### Identification of a crystal with a given bulk modulus from among crystals of space group P6/mmm that contain germanium

Using PBEsol in the unnamed code, the bulk modulus is calculated for one candidate after another, in order to find which of 8 crystals of space group P6/mmm that contain germanium reaches 95 GPa within 3 GPa. The table below lists the formation energy of each candidate, as obtained in earlier calculations.

| candidate | formation energy (eV/atom) |
|---|---|
| Mn3Ge2Pb | -0.014 |
| Mn3Ge2Sn | -0.142 |
| LaPd2Ge3 | -0.636 |
| Mn3CdGe2 | 0.076 |
| GaRh3Ge2 | -0.481 |
| GaIr3Ge2 | -0.196 |
| GaCo3Ge2 | -0.308 |
| Ge2Sn | 0.190 |

The choice is guided by earlier results for crystals of space group P6/mmm that contain germanium: where the formation energy is higher, the bulk modulus mostly takes a smaller value.

Starting with GaCo3Ge2, the calculated bulk modulus is 174 GPa.

The result lies above the target. The next choice is therefore Ge2Sn, whose formation energy of 0.190 eV/atom is higher. Its result is 67 GPa.

The last two results, joined by a straight line, point to a formation energy of about 0.060 eV/atom. The nearest candidate left is Mn3CdGe2 (0.076 eV/atom), which gives 109 GPa.

The search therefore ends without a match. On the evidence of the results so far and the rule that guided the search, the wanted crystal should have a formation energy between 0.076 eV/atom and 0.190 eV/atom, yet none of the untried candidates falls within that interval. The closest value obtained was that of Mn3CdGe2, at 109 GPa.